Let's find a crystal among 14 crystals that contain gallium whose band gap is 4.12 eV, within 0.10 eV. We run GPAW 26.7.0 with HSE06@PBE on one candidate at a time. The crystal structures were relaxed beforehand with PBE, and these calculations start from those structures. We don't have to calculate the mean atomic mass. It is already known for all candidates:

| candidate | mean atomic mass (u) |
|---|---|
| GaAlN2 (P-4m2) | 31 |
| AlGa3P4 (P-43m) | 45 |
| Al2GaN3 (P3m1) | 28 |
| Lu3GaO6 (R3) | 69 |
| AlGaAsP (I2_12_12_1) | 51 |
| Al2Ga3Sb4P (Cm) | 78 |
| LiGaSe2 (Ama2) | 59 |
| AlGa2InAsP3 (Cm) | 56 |
| Al2GaB3As6 (Cm) | 50 |
| Sr6AlGaN6 (P-6) | 50 |
| Al2GaAs3 (P3m1) | 58 |
| Ga5InN6 (Cm) | 46 |
| Al3Ga5N8 (Cm) | 34 |
| Al2GaAsN2 (P2_1) | 38 |

Earlier results for crystals that contain gallium show that those with a higher mean atomic mass mostly have a smaller band gap, and we use this to guide the choice.

First up is Al2GaB3As6, with a band gap of 0.99 eV.

This is below the target. The next crystal is Al2GaN3, whose mean atomic mass of 28 u is lower. It gives 4.13 eV.

So this crystal is the one we wanted, and we are done.